The aim is to find, among 8 crystals with the zinc-blende structure, one with a longitudinal speed of sound of 5.851 km/s to within 0.200 km/s. Each candidate is calculated in turn with SevenNet-l3i5 in SevenNet.

For every candidate, the mean atomic mass is known beforehand and given below.

```
candidate,mean atomic mass (u)
SnC,65.36
GaSb,95.74
CdTe,120.00
AlSb,74.37
BeSe,43.99
AlP,28.98
InSb,118.29
BP,20.89
```

In earlier results for crystals with the zinc-blende structure, the mean atomic mass and the longitudinal speed of sound mostly moved in opposite directions, with a higher mean atomic mass matching a lower longitudinal speed of sound. This informs which candidate comes next. The first candidate is GaSb, and its longitudinal speed of sound comes out as 2.949 km/s. The result falls short of the target. We move to a lower mean atomic mass and take BeSe (43.99 u), which yields 5.693 km/s. This is within the tolerance, so this crystal is the one sought.